Calculations with PBE+D3(BJ), run in VASP, are used to find the share of Se replaced by S that gives Se (P3_121) a shear modulus of 16.1 GPa within 0.5 GPa. The available settings are limited to 0, 16.7, 50, 83.3 and 100 %, and no runs can be made at other values.

A first run is made at 0 %. It gives 19.0 GPa. The first value, obtained at the extreme setting, exceeds the target. Only one side is left open, and the next run, with 16.7 %, gives 16.3 GPa. The target is 16.1 GPa, and this result falls within the tolerance. The search ends after two runs.